Searching crystals that contain germanium for a target minimum direct gap

Target: a minimum direct gap of 4.418 eV, within 0.100 eV. The candidates are 9 crystals that contain germanium. Their minimum direct gap is calculated one by one with mBEEF in VASP. The volume per atom of every candidate is known from earlier calculations. It is listed below.

| candidate | structure | volume per atom (Å³) |
|---|---|---|
| TiGeO4 | I-4m2 | 11.0 |
| GeTe | R3m | 26.8 |
| SiGe3 | P-4m2 | 21.8 |
| Si7Ge | R3m | 20.2 |
| Be2GeSnAs4 | I-4 | 20.9 |
| GeO2 | P3_121 | 14.1 |
| BeAg2GeS4 | I-4 | 19.9 |
| Ca2GeO4 | I4/mmm | 11.8 |
| SiGeO4 | I-4 | 15.4 |

Earlier results cover crystals that contain germanium. In them, a smaller minimum direct gap usually accompanies a larger volume per atom. That trend guides which candidate comes next.

Be2GeSnAs4 is calculated first. Its minimum direct gap is 1.366 eV. That is too low. The next candidate has a smaller volume per atom. It is Ca2GeO4, with a volume per atom of 11.8 Å³. It gives 4.389 eV. This crystal is the one sought. The search ends.